Which of 10 films that contain arsenic has an ionisation energy of 5.16 eV, within 0.10 eV? The ionisation energy is calculated with PBEsol in GPAW, one candidate at a time.

Earlier calculations give the band gap for each candidate. The values are listed below.

```
candidate          crystal structure                     film  band gap (eV)
GaB2As3(110)                  Cmc2_1                   10.7 Å          0.781
AlInAs2(11-20)                   R3m                    8.3 Å          1.130
Ga3Sb2As(100)                  I-4m2                    8.5 Å          0.443
Al5As4P(010)                      Cm                    4.0 Å          1.915
KMgAs(11-20)                  P6_3mc                    4.5 Å          1.032
PbSbAsO6(11-20)                 P312                    5.1 Å          2.833
Al5InAs3P3(010)                   Cm                    6.0 Å          0.365
Ba2CdAs2(100)                 Cmc2_1                    9.1 Å          0.529
AlGa2SbAs2(11-20)               P3m1                    4.1 Å          1.494
Cd2As2SeO6(110)                    –  11 Å, Se at the surface          1.640
```

For films that contain arsenic, band gap and ionisation energy mostly rise together in earlier results. A larger band gap thus points to a higher ionisation energy. This rule is limited to films that contain arsenic. The search begins with GaB2As3(110). The result is 4.85 eV. This is too low. The next candidate should have a larger band gap. KMgAs(11-20), at 1.032 eV, gives 3.00 eV. The result for KMgAs(11-20) moved away from the target, against the rule of thumb. So the band gap is not all that counts. The search continues. Since the result is too low, the next choice is PbSbAsO6(11-20), with a larger band gap of 2.833 eV. The calculation gives 6.73 eV. A straight line through the last two results puts the target at a band gap of about 2.075 eV. Of the remaining candidates, Al5As4P(010) comes nearest, at 1.915 eV. It gives 5.73 eV. By a linear estimate, the target corresponds to a band gap of about 1.392 eV. Among those left, AlGa2SbAs2(11-20) (1.494 eV) is closest. The calculation gives 5.24 eV. This is within the tolerance. The search is complete.